For La2AlRuO6 (P4/mmm), the pressure that brings the volume per atom to 11.464 Å³ within 0.030 Å³ was sought through calculations with PET-OMat-S in UPET. The settings available for the runs are limited to 0, 3, 6, 9 and 12 GPa.

The first run, at 0 GPa, gave 11.833 Å³. Because pressure lowers the volume per atom, a value that is too high indicates on which side the next setting should lie. Accordingly, 6 GPa was tried, with a result of 11.478 Å³. As this falls within the tolerance, no further settings were examined.